### Thickness of a hydrogen-capped film with (110) faces as a route to a target ionisation energy in GeSn (zinc blende)

Task: find the thickness of a hydrogen-capped film with (110) faces that gives GeSn (zinc blende) an ionisation energy of 4.24 eV, within 0.02 eV. The answer comes from PBE calculations done in CP2K. A run can be set up at 4.4, 6.6, 8.8 and 11 Å, but not at any other setting.

The first setting is 4.4 Å, and it gives 4.66 eV. The first run used a setting at one end of the range, and its result was too high. Only settings on one side of it remain. The next run uses 8.8 Å and gives 4.24 eV. This is within the tolerance. The search is complete.